My question here is which of 8 crystals of three elements reaches a minimum direct gap of 0.9 eV, with a tolerance of 0.1 eV. I answered it by calculating candidates one after another with PBEsol in VASP. Before these calculations, I relaxed the structures with a different method, rev-vdW-DF2. The table below gives the mean atomic mass of every candidate, which was known before the search began.

```
candidate          mean atomic mass (u)
WMoSe4 (Pmmn)                        99
HgPb2I6 (P3m1)                      153
CdPb2I6 (P3m1)                      143
Mo4Te7Se (P3m1)                     113
Mo2Te3Se (P2_1/m)                   109
ZnPb2I6 (P3m1)                      138
CaPb2I6 (P3m1)                      135
WMoTe4 (P-6m2)                      132
```

My choice is guided by earlier results for crystals of three elements, in which those with a higher mean atomic mass mostly also show a larger minimum direct gap.

A first calculation, for Mo4Te7Se, gives 0.6 eV. Since the value falls short of the target, the next candidate should have a higher mean atomic mass. I chose WMoTe4 (132 u) and obtained 0.9 eV. The search is over: this is the crystal that meets the target of 0.9 eV.